The aim here is to find the biaxial strain in the (0001) plane at which TiFeBi2O6 (R-3) has a density of 7.7 g/cm³, to within 0.1 g/cm³, using PET-OMat-S in UPET 0.3.1. The choice is restricted to the settings -3, -1.5, 0, +1.5 and +3 %, since runs are possible at these values only.

The first run, at 0 %, gives 7.9 g/cm³.

So far the value is too high. Since stretching a crystal usually lowers its density, the next run moves to the side that this points to, with +3 %, and gives 7.5 g/cm³.

A linear estimate from the last two results puts the target near +1.5 %. We therefore run at +1.5 %, the closest available setting, and obtain 7.7 g/cm³.

That is within the tolerance, so the search stops here.

Here are all of the runs from this part, in the order in which they were made.

```
strain (%)  density (g/cm³)
0                       7.9
3                       7.5
1.5                     7.7
```